### Determination of the thickness of a film with (001) faces at which CO2 (P4_12_12) attains a prescribed ionisation energy

For CO2 (P4_12_12), the thickness of a film with (001) faces is sought at which an ionisation energy of 9.271 eV is obtained, with a tolerance of 0.002 eV. All runs were carried out with PBE in CP2K 2026.2. Only the settings 4.2, 8.5, 12.7 and 16.9 Å could be sampled in the runs.

A first run at 4.2 Å gives 9.123 eV.

With the first run placed at the extreme setting and its value too low, all remaining candidates lay on one side. Of these, 8.5 Å was calculated next and yielded 9.270 eV. The result therefore agrees with the target of 9.271 eV within the tolerance, so no further runs were made. In total, two runs were required.